### Looking for the right minimum direct gap among crystals with the rock-salt structure

Here we have 15 crystals with the rock-salt structure, and we want the one whose minimum direct gap is 5.09 eV, within 0.40 eV. We'll compute minimum direct gap candidate by candidate with G0W0@PBE in VASP 6.6.1. The geometries come from an earlier relaxation with LDA.

We already have the mean atomic mass for every candidate, listed below.

```
candidate,mean atomic mass (u)
CaSe,59.52
PbS,119.63
BaTe,132.47
PbSe,143.09
BaS,84.70
RbF,52.23
BaO,76.66
CaO,28.04
SrO,51.81
MgO,20.15
KF,29.05
CaS,36.07
AgI,117.39
BaSe,108.15
LiF,12.97
```

Looking at earlier results for crystals with the rock-salt structure, we see that a higher mean atomic mass usually comes with a smaller minimum direct gap. That tells us where to look. We begin with MgO and get a minimum direct gap of 7.64 eV. Too high. Next is SrO, whose mean atomic mass is higher at 51.81 u, and it gives 4.97 eV. This one meets the target of 5.09 eV within the tolerance, which makes it the crystal we were after.